### Picking one of the crystals of space group C222 by its maximum zone-centre phonon frequency without LO shift

The task is to find which of 8 crystals of space group C222 has a maximum zone-centre phonon frequency without LO shift of 819.33 cm⁻¹, within 10.00 cm⁻¹. The maximum zone-centre phonon frequency without LO shift is calculated one candidate at a time with PBEsol in Quantum ESPRESSO.

The table below gives the mean atomic mass of each candidate, which was known in advance.

```
candidate,mean atomic mass (u)
HfSi2O6,36.74
Ti2TaSi6,49.47
Zr3HfO8,48.35
Ti2GeO6,29.37
TiSi2O6,22.23
Zr2HfTiO8,44.73
ZrTi3O8,30.23
HfTi3O8,37.51
```

For crystals of space group C222, earlier results suggest a trend: the mean atomic mass and the maximum zone-centre phonon frequency without LO shift tend to move in opposite directions, so those with a higher mean atomic mass mostly have a lower maximum zone-centre phonon frequency without LO shift. This guides which one to pick. The first candidate is Zr3HfO8, and its maximum zone-centre phonon frequency without LO shift comes out at 787.94 cm⁻¹. The value is too low. Going to a lower mean atomic mass leads to Zr2HfTiO8 at 44.73 u, which gives 810.22 cm⁻¹. This crystal is the answer, since its result is within the tolerance of the target.